**Setting the strain along [0001] under uniaxial stress for a target density in Zr2Fe3Ge (P6_3/mmc)**

Which strain along [0001] under uniaxial stress brings the density of Zr2Fe3Ge (P6_3/mmc) to 7.83 g/cm³, give or take 0.01 g/cm³? Runs with PBE in Quantum ESPRESSO settle it. The available runs cover 0, +1, +2 and +3 % and nothing in between.

A first run at 0 % returns 7.87 g/cm³. It is known that stretching a crystal usually lowers its density. With the current value too high, the search moves to +1 % and obtains 7.83 g/cm³. This lies close enough to the target to end the search.